The question is at which biaxial strain in the (100) plane the mean nearest-neighbour distance of Si4Ge3Sn3 (Imm2) reaches 2.521 Å, within 0.001 Å. We answer it with GFN1-xTB calculations in tblite. We can only run the calculation at a fixed set of settings, namely 0, +1.2, +2.4 and +3.6 %.

We start at +2.4 % and get 2.515 Å.

The current value is too low. It is known that stretching a crystal usually moves its atoms apart. Following that, the next setting is +3.6 %, with a result of 2.521 Å.

So the result falls within the tolerance, and the search is finished after two runs.